The target is a density of 5.31 g/cm³ for Cd3SeS2 (P3m1), with a tolerance of 0.01 g/cm³. The setting varied is biaxial strain in the (10-10) plane, and each point is calculated with PBEsol in GPAW. Only -3, -2, -1 and 0 % can be used as settings for the runs.

The search begins at 0 %, with a result of 5.17 g/cm³. The search moves to -1 %, because the value is too low and stretching a crystal usually lowers its density. The result there is 5.22 g/cm³. By a linear estimate, the target lies at about -2.8 %. The next run uses -3 %, the nearest available, and gives 5.31 g/cm³. The tolerance is met, and the search concludes.

Below is a list of all runs, from first to last.

| strain (%) | density (g/cm³) |
|---|---|
| 0 | 5.17 |
| -1 | 5.22 |
| -3 | 5.31 |